## Selecting from films that contain sulfur by ionisation energy

One candidate at a time, the ionisation energy of 14 films that contain sulfur is calculated with PBEsol in VASP until one lies within 0.090 eV of 5.071 eV. For each candidate, the mean nearest-neighbour distance is already known from earlier calculations:

```
candidate,crystal structure,film,mean nearest-neighbour distance (Å)
CsLuS2(11-20),P6_3/mmc,3.9 Å,2.7669
PbSnS2(110),P4/mmm,8.8 Å,2.8014
BaS(11-20),NiAs type,6.6 Å,3.0198
ZnCdSeS(11-20),R3m,6.1 Å,2.3567
MgZn3S4(100),Pmn2_1,3.8 Å,2.2561
Mg2Cd2HgS5(11-20),R3m,4.1 Å,2.4080
AgAuS(100),Cmcm,6.7 Å,2.4034
In2TeS(110),Pmn2_1,7.8 Å,2.7020
CdBiS2Cl(001),Pnma,18.8 Å,2.5746
HfSnS4(110),Imma,7.7 Å,2.4387
ZrHgS3(11-20),R-3c,13.2 Å,2.4166
Zn5Se2S3(11-20),R3m,7.7 Å,2.3035
Zn2TeS(11-20),R3m,6.1 Å,2.3542
Cd3TeSeS(100),Imm2,8.7 Å,2.5746
```

The choice draws on earlier results for films that contain sulfur: those with a larger mean nearest-neighbour distance mostly show a lower ionisation energy.

The first candidate is AgAuS(100), with an ionisation energy of 5.230 eV. With the result too high, HfSnS4(110) is chosen for its larger mean nearest-neighbour distance of 2.4387 Å. It yields 6.183 eV. The result for HfSnS4(110) moved away from the target, against the rule of thumb, so the mean nearest-neighbour distance is not all that counts. The search continues. Since the result is above the target, the next candidate has a larger mean nearest-neighbour distance. The choice is CsLuS2(11-20) (2.7669 Å), which gives 5.106 eV. That value lies close enough to 5.071 eV, and this crystal ends the search after three runs.